Calculations with r2SCAN in VASP are used to find the strain along [110] under uniaxial stress that brings the density of PtGe3TeSe3 (P4/mmm) to 7.475 g/cm³, within 0.005 g/cm³. Calculations can be done at -2, -1, 0, +1 and +2 % and at no other setting.

The search begins at 0 %, with a result of 7.503 g/cm³.

It is known that stretching a crystal usually lowers its density. With the current value too high, the search continues at +1 %, which yields 7.476 g/cm³.

The result lies close enough to 7.475 g/cm³, so the search stops after two runs.